For 13 crystals of space group C2, r2SCAN+D3(BJ) calculations in VASP determine the minimum direct gap one crystal at a time until one matches 2.90 eV within 0.08 eV.

Earlier calculations supply these values of the mean nearest-neighbour distance for the candidates:

| candidate | mean nearest-neighbour distance (Å) |
|---|---|
| K2Hg3Si2S8 | 2.324 |
| CuSbP2Se6 | 2.287 |
| B2AsN | 1.587 |
| Pt2SnSe4S2 | 2.466 |
| BiSbTe2Se | 2.788 |
| ZrTiI8 | 2.717 |
| K2Hg3Pb2S8 | 2.531 |
| NaSbP2Se6 | 2.332 |
| ZnGeCl6 | 2.322 |
| K2Hg3Ge2S8 | 2.387 |
| Si2CO6 | 1.481 |
| Si3GeC2O4 | 1.716 |
| K2Hg3Sn2S8 | 2.497 |

For crystals of space group C2, earlier results link a larger mean nearest-neighbour distance to a smaller minimum direct gap in most cases, and the choice of the next candidate follows this trend.

For BiSbTe2Se, the first candidate, the calculation yields 0.75 eV. Since the value is too low, we move to a smaller mean nearest-neighbour distance and calculate CuSbP2Se6 (2.287 Å), which yields 1.18 eV. The result falls short of the target. We pick Si3GeC2O4, with a smaller mean nearest-neighbour distance of 1.716 Å, and obtain 2.98 eV. This crystal reaches the target of 2.90 eV within the tolerance, and the search stops.